**Finding a crystal with a chosen density of states near the Fermi level among films that contain nickel**

Which of 12 films that contain nickel has a density of states near the Fermi level of 0.740 states/eV per atom, within 0.030 states/eV per atom? The density of states near the Fermi level is calculated for one candidate at a time with PBE in VASP 6.6.1.

Earlier calculations give the mean nearest-neighbour distance of each candidate, as listed below.

```
candidate,crystal structure,film,mean nearest-neighbour distance (Å)
TaNi2Pd2Si2Ge(010),–,"12 Å, Ta at the surface",2.3972
ScNi2Si2(100),I4/mmm,3.8 Å,2.3080
CoNiAs2(11-20),P-3m1,7.2 Å,2.3246
CoNiMo2(110),Pmmm,6.5 Å,2.5643
CoNi2Cu(110),P4mm,5.3 Å,2.4516
AlNiCu(110),half-Heusler,7.9 Å,2.3677
NiIrSi2(010),Pmc2_1,6.0 Å,2.2995
MnNiAs2(11-20),–,"7 Å, Mn at the surface",2.4170
CoNi3B2(110),Fmm2,3.6 Å,1.9443
FeNi2(110),I4/mmm,5.3 Å,2.4669
NiIr(110),P4/mmm,7.5 Å,2.5498
YAlNi(10-10),P-62m,6.0 Å,2.6086
```

The choice is guided by a trend seen in earlier results for films that contain nickel: those with a larger mean nearest-neighbour distance mostly show a higher density of states near the Fermi level. Starting with CoNi2Cu(110), the density of states near the Fermi level comes out at 1.459 states/eV per atom. The result is above the target. The next candidate, NiIrSi2(010), has a smaller mean nearest-neighbour distance of 2.2995 Å and gives 0.640 states/eV per atom. On a straight line through the two latest results, the target corresponds to a mean nearest-neighbour distance near 2.3181 Å. Next is CoNiAs2(11-20), the closest of those left at 2.3246 Å. It gives 0.631 states/eV per atom. Contrary to the rule of thumb, CoNiAs2(11-20) took the value further from the target. The mean nearest-neighbour distance is evidently not the only factor, and the search goes on. To bring the value up, a crystal with a larger mean nearest-neighbour distance is chosen: AlNiCu(110), at 2.3677 Å. It gives 0.555 states/eV per atom. With AlNiCu(110), the value moved the wrong way despite the rule of thumb, showing that the mean nearest-neighbour distance alone does not decide the outcome. The search continues from here. To bring the value up, a crystal with a larger mean nearest-neighbour distance is chosen: MnNiAs2(11-20), at 2.4170 Å. It gives 0.737 states/eV per atom. Since the value is within the tolerance, this crystal is the answer, and no further crystals need to be checked.